The question addressed here is which of 11 films with (10-10) faces has an ionisation energy of 4.83 eV, within 0.10 eV. The ionisation energy is calculated with PBE in GPAW for one candidate at a time.

For each of the candidates, the band gap is known from previous calculations, as summarised in the table that follows.

| candidate | crystal structure | film | band gap (eV) |
|---|---|---|---|
| MgCd2Se3(10-10) | P6_3mc | 7.5 Å | 1.6 |
| LiZnSb(10-10) | P6_3mc | 7.7 Å | 0.2 |
| K2TiF6(10-10) | P-3m1 | 10.1 Å | 4.8 |
| BaLiBi(10-10) | P-62m | 21.8 Å | 0.5 |
| LiI(10-10) | wurtzite | 7.9 Å | 4.5 |
| Ca2PbF6(10-10) | P-3m1 | 7.0 Å | 4.6 |
| Zn3Se2S(10-10) | P6_3mc | 10.3 Å | 1.7 |
| AlSb(10-10) | wurtzite | 15.2 Å | 1.0 |
| HgSe(10-10) | P3_221 | 12.4 Å | 1.3 |
| ScAl3O6(10-10) | P-3m1 | 8.2 Å | 3.1 |
| SiSn(10-10) | wurtzite | 3.7 Å, H-capped | 1.5 |

The choice of candidates is guided by earlier results for films with (10-10) faces, in which the ionisation energy is mostly higher where the band gap is larger. The first crystal calculated is MgCd2Se3(10-10), which gives 5.82 eV. Since this is too high, a crystal with a smaller band gap is taken next: BaLiBi(10-10), with a band gap of 0.5 eV, which gives 2.62 eV. A linear estimate based on the last two results suggests a band gap of about 1.3 eV. Of the remaining crystals, HgSe(10-10) (1.3 eV) lies nearest to this, and its result is 5.70 eV. From a straight line through the last two results, the target should correspond to a band gap of roughly 1.1 eV, and the nearest remaining candidate, AlSb(10-10) with 1.0 eV, gives 4.82 eV. The search therefore ends with this crystal, which matches the target of 4.83 eV after four runs.